Which pressure brings the volume per atom of Hg3PbTe3Se (P4/mmm) to 26.95 Å³, within 0.10 Å³? PBEsol calculations in VASP are made at several settings to find out. Runs are available only at 0, 1.5, 3, 4.5 and 6 GPa.

The run at 0 GPa comes first and gives 27.66 Å³. It is known that pressure lowers the volume per atom. The value so far being too high, 3 GPa was chosen next and gave 26.33 Å³. A linear estimate from the last two results puts the target near 1.6 GPa. The closest setting is 1.5 GPa, which gives 26.94 Å³. The value is close enough to the target, so no further run is needed. The search took three runs.

All runs are listed below in the order in which they were carried out.

| pressure (GPa) | volume per atom (Å³) |
|---|---|
| 0 | 27.66 |
| 3 | 26.33 |
| 1.5 | 26.94 |